Finding the biaxial strain in the (001) plane that gives Si3Ge5Sn2 (I-4m2) a chosen density

The goal is to find the biaxial strain in the (001) plane that gives Si3Ge5Sn2 (I-4m2) a density of 4.637 g/cm³, within 0.010 g/cm³. Calculations with rSCAN in VASP 6.6.1 are used for this. The set of possible settings is -2.4, -1.2, 0, +1.2 and +2.4 %, and no others can be run.

I started at 0 %. This gives 4.709 g/cm³. So far the result is too high. Since stretching a crystal usually lowers its density, the next setting should be +1.2 %. The run with +1.2 % gives 4.640 g/cm³. The result matches 4.637 g/cm³ within the tolerance. So the search stops after two runs.